## Tuning the strain normal to the plane of GaAuSeS (Cm) by biaxial strain in the (001) plane

At which biaxial strain in the (001) plane does the strain normal to the plane of GaAuSeS (Cm) reach −0.826 %, within 0.200 %? r2SCAN+D3(BJ) calculations in VASP answer this. Calculations are available only at -1, -0.5, +0.5 and +1 %.

At +1 %, the starting point, the result is −1.550 %. The current result is too low, and a crystal that is stretched in a plane usually gets thinner across it. The search therefore moves to −0.5 %. This gives 0.730 %. By linear estimate from the last two runs, the target lies near +0.52 %. The run at +0.5 %, the closest setting available, gives −0.788 %. The result lies within the tolerance, and the search stops here.

The table below gives every run in the order it was made.

```
strain (%)	normal strain (%)
1	-1.550
-0.5	0.730
0.5	-0.788
```